9 crystals that contain yttrium are candidates. Goal: formation energy -1.310 eV/atom within 0.100 eV/atom. The formation energy of each is computed in turn with PBE in ABINIT 10.8.3. The table below lists the mean nearest-neighbour distance of every candidate, taken from earlier calculations.

```
candidate          mean nearest-neighbour distance (Å)
YAl2GaN4 (P-42m)                                1.9869
YTaO4 (C2/c)                                    1.9684
YSc2InN4 (P4mm)                                 2.2426
YTaO4 (P-4m2)                                   2.1001
YNb (CsCl type)                                 3.1279
YAlO3 (I4/mcm)                                  1.9790
Li2Y2MgSn (P-6m2)                               2.9464
YSc2InN4 (I-4m2)                                2.2597
YScO3 (P3m1)                                    2.1667
```

For crystals that contain yttrium, earlier results indicate that mean nearest-neighbour distances and formation energies mostly rise together. Candidates are chosen accordingly.

First candidate: YScO3. Its formation energy is -3.434 eV/atom.

That is too low. Next comes a crystal with a larger mean nearest-neighbour distance: YNb, at 3.1279 Å. It gives 0.584 eV/atom.

Too high. Next is YSc2InN4 (I-4m2), with the smaller mean nearest-neighbour distance of 2.2597 Å, giving -1.261 eV/atom.

This crystal is the one sought. Search complete.